Calculations with TPSS in VASP 6.6.1 were run on one candidate at a time to find which of 14 crystals of space group R3 had a minimum direct gap of 0.5 eV, within 0.1 eV. The crystal structures had been relaxed with PBE before these calculations.

The candidates and their known mean atomic mass were as follows.

| candidate | mean atomic mass (u) |
|---|---|
| Ag6BiSbSe6 | 104 |
| AgSn2SbO6 | 56 |
| Al2GaInO6 | 33 |
| Mg2TiGeO6 | 27 |
| Li2NbBiO6 | 41 |
| LaFe2BiO6 | 56 |
| ScGaIn2O6 | 44 |
| HfZn2SnO6 | 52 |
| Li2TaPO6 | 32 |
| ScAlBi2O6 | 59 |
| ScAlIn2O6 | 40 |
| GaIn3O6 | 51 |
| Li2TaNbSe6 | 76 |
| LuAl2GaO6 | 39 |

Among crystals of space group R3, a higher mean atomic mass had mostly gone with a smaller minimum direct gap in earlier results, and the choice was guided by this.

1. Starting with Mg2TiGeO6, the result was 3.4 eV.
2. The result was above the target, so the next candidate had a higher mean atomic mass. This was Li2TaNbSe6 (76 u), which gave 0.5 eV.

This crystal was within the tolerance of the target, and the search ended after two runs.